## Screening crystals of three elements by band gap

Target: a band gap of 4.83 eV, within 0.20 eV. Candidates: 15 crystals of three elements. Method: optB88-vdW in Quantum ESPRESSO 7.5, one calculation per candidate. The geometries come from an earlier relaxation with PBEsol. The table below gives the known mean atomic mass of each candidate.

```
candidate,structure,mean atomic mass (u)
Ba2HN,P-3m1,72.4
MgZnTe2,R3m,86.2
CdSn4S5,I4,74.8
Rb2SnBr6,Fm-3m,85.5
CdSn4Se5,I4/m,98.2
SiGe3O8,R-3,31.2
Sc2GaN3,P-3m1,33.6
ScInN2,P3m1,46.9
ZnCO3,R-3c,25.1
MoAsP,Cm,67.3
TaNbO5,Pmn2_1,50.6
In2AuSn2,I4mm,132.8
AlIn4N5,C2/m,55.6
TiGeO4,P6_3mc,30.7
Al3GaO6,R3,24.7
```

In earlier results for crystals of three elements, a smaller band gap mostly came with a higher mean atomic mass, so the mean atomic mass serves as a guide. The search opens with TaNbO5, and the result is 2.16 eV. That is too low, so a crystal with a lower mean atomic mass is next: Al3GaO6, whose mean atomic mass is 24.7 u. It gives 4.94 eV. With 4.94 eV, the crystal Al3GaO6 meets the target. That took two runs in total.